**Na2PtO6 (R-3): the pressure required for a given band gap**

The pressure at which the band gap of Na2PtO6 (R-3) reaches 1.026 eV, within 0.010 eV, was determined by calculations with PBEsol in VASP. Before these calculations, the structures were relaxed with PBE. Calculations are restricted to the settings 0, 1.5, 3 and 6 GPa, and no others can be run.

First, a run at 0 GPa was made, giving 0.871 eV. Since the first run already used an extreme setting and its value came out too low, the search could only continue in one direction. The next run was made at 3 GPa, which gave 1.021 eV. The target of 1.026 eV is met within the tolerance, so no further runs were needed.